The task is to find the pressure that gives Li3Sb (Fm-3m) a minimum direct gap of 2.722 eV within 0.020 eV. Each run is a PBEsol calculation in Quantum ESPRESSO. Runs are restricted to the following settings: 0, 1.5, 3 and 4.5 GPa.

The first run, at 0 GPa, gives 2.429 eV.

The first result, taken at the outermost setting, was under the target. The search can only move one way from there, so 3 GPa followed, giving 2.911 eV.

From the last two runs, a linear estimate lands at about 1.8 GPa. At 1.5 GPa, the closest setting available, the result is 2.711 eV.

The value is acceptably close to 2.722 eV, so no further runs are needed.